The aim of this search is to find which of 8 crystals that contain caesium has a band gap of 0.725 eV, within 0.080 eV. The band gap is calculated with PBEsol in GPAW 26.7.0 for one candidate at a time. Structural relaxation had been carried out with r2SCAN before the properties were calculated.

The following table gives the mean atomic mass of each candidate, which is known beforehand.

| candidate | mean atomic mass (u) |
|---|---|
| CsScI4 (Cmmm) | 114.2 |
| CsAuBr3 (I4/mmm) | 113.9 |
| Cs2AgSbI6 (P4/mmm) | 125.7 |
| CsAuCl3 (I4/mmm) | 87.2 |
| CsAg2IBrCl (Pmmn) | 98.5 |
| CsAuI3 (I4/mmm) | 142.1 |
| Cs3PdF5 (P4/mbm) | 66.7 |
| CsCdIBr2 (P4/mmm) | 106.4 |

The choice was guided by a trend seen in earlier results for crystals that contain caesium, namely that a higher mean atomic mass mostly comes with a smaller band gap. The first candidate is CsAg2IBrCl, and its band gap comes out as 2.115 eV. This is too high, so a crystal with a higher mean atomic mass is tried next: CsAuI3, whose mean atomic mass is 142.1 u. It gives 0.701 eV. Since this lies within the tolerance, the crystal in question is the one sought, and the search stops after two runs.